**Search over pressure for a set density in Ba3WS6 (Fm-3m)**

Target: a density of 4.52 g/cm³ for Ba3WS6 (Fm-3m), within 0.02 g/cm³. The setting varied is pressure, and each run uses PET-MAD-S 1.6 in UPET. The choice of setting is confined to 0, 1.5, 3, 4.5 and 6 GPa.

First run: 4.64 g/cm³ at 1.5 GPa.

So far the value is too high. It is known that pressure raises the density. Accordingly, 0 GPa is tried next and gives 4.52 g/cm³. The result is close enough to the target, and no further runs are needed.